**Finding the biaxial strain in the (001) plane at which ZrTiO4 (Pmma) reaches a target minimum direct gap**

For ZrTiO4 (Pmma), we searched for the biaxial strain in the (001) plane yielding a minimum direct gap of 2.635 eV within 0.020 eV, with each run calculated at the PBEsol level in VASP. Runs can be carried out only at -4.5, -3, -1.5 and 0 %, with no intermediate settings.

Starting at −1.5 %, we obtain 2.310 eV. The result lies below the target. Because the direction of change is not yet known, a second run at −3 % was performed, which gives 2.462 eV.

The linear estimate based on the last two runs is about −4.7 %, and the closest setting that can be used, −4.5 %, gives 2.634 eV. With this result inside the tolerance, the search stops, having taken three runs in total.